How share of Si replaced by Ge controls the density of PtSi (Pnma)

Calculations in UPET 0.3.1 with PET-OMat-S are used here. They should find the share of Si replaced by Ge at which PtSi (Pnma) reaches a density of 12.11 g/cm³, within 0.06 g/cm³. The choice of settings is fixed. Calculations can be done at 0, 25, 50, 75 and 100 %, and at no other values.

Run one is at 25 %. It yields 12.39 g/cm³. Too high, then. With one run, the direction is not yet clear. We try 50 % next and get 12.67 g/cm³. The change went the wrong way. So the next run is at 0 %. The result is 12.10 g/cm³. It meets the tolerance. In total the search took three runs.